We look for the biaxial strain in the (010) plane that gives LaBi2 (Cmce) a density of 9.565 g/cm³, within 0.030 g/cm³. Each run is a PBEsol calculation in VASP. Only the settings -2, -1, 0, +1 and +2 % can be used for the runs.

Run 1 is at 0 %. We get 9.694 g/cm³. So far the result is too high. We use a known fact here: stretching a crystal usually lowers its density. This points to +1 %, which gives 9.546 g/cm³. That meets the target of 9.565 g/cm³. No more runs are needed.